Among 14 crystals of space group R3m that contain selenium, we want one whose band gap comes to 1.240 eV, within 0.060 eV. The calculations use SCAN in VASP, one candidate at a time. A different method, PBEsol, was used earlier to relax the crystal structures.

The mean atomic mass is already known for every candidate. Here it is:

| candidate | mean atomic mass (u) |
|---|---|
| MgCd3Se3S | 78.81 |
| Hg5Te3Se2 | 154.37 |
| MgHg4Te2Se3 | 131.88 |
| AuBiTeSe | 153.13 |
| MgCd4Te2Se3 | 96.61 |
| MgHgTeSe | 107.87 |
| Zn3Cd3HgSe7 | 91.91 |
| Zn2Cd3Se2S3 | 72.21 |
| Hg2SeS | 128.05 |
| CuBiTeSe | 119.77 |
| MgPbTeSe | 109.52 |
| Mg2SeS | 39.91 |
| Cd5Te3Se2 | 110.28 |
| NaSbTeSe | 87.83 |

For crystals of space group R3m that contain selenium, a higher mean atomic mass mostly goes with a smaller band gap, as earlier results show. That helps us decide which candidate to try.

First we calculate Zn3Cd3HgSe7 and get a band gap of 0.507 eV.

The value is below the target. We move to a lower mean atomic mass and pick Zn2Cd3Se2S3, with 72.21 u, which gives 1.582 eV.

A straight line through the last two results puts the target at a mean atomic mass of about 78.48 u. Of the crystals left, MgCd3Se3S comes nearest, with 78.81 u, and it gives 1.336 eV.

The value is above the target. We move to a higher mean atomic mass and pick NaSbTeSe, with 87.83 u, which gives 0.984 eV.

Here the search comes to an end without a hit. To see why, look at the range: based on what we have computed and the rule behind the search, the mean atomic mass should sit between 78.81 u and 87.83 u. Every candidate still left lies outside it. Of the crystals we did compute, MgCd3Se3S came closest, with 1.336 eV.